I tried to determine the share of Ta replaced by Sb at which Ta2O5 (Pmmn) reaches a maximum gap near the Fermi level of 1.455 eV, allowing a deviation of 0.040 eV. All runs were done with LDA in VASP. The atomic positions and cell shapes come from a relaxation that I had done before with HSE06. The settings available to me were 0, 6.25, 12.5 and 25 %, and no others.

At 0 %, where I began, the value came out as 2.283 eV. The starting setting was already at the limit of the range, and the value was too high, so only one direction was left to search. The run with 12.5 % gave 2.177 eV.

That step was in the right direction, though not large enough, so I kept going to 25 %. There I got 1.435 eV. Since this lies within the tolerance, I took it as the final result and stopped. From an interpolation between the runs, 1.455 eV itself would be reached at about 24.66 %.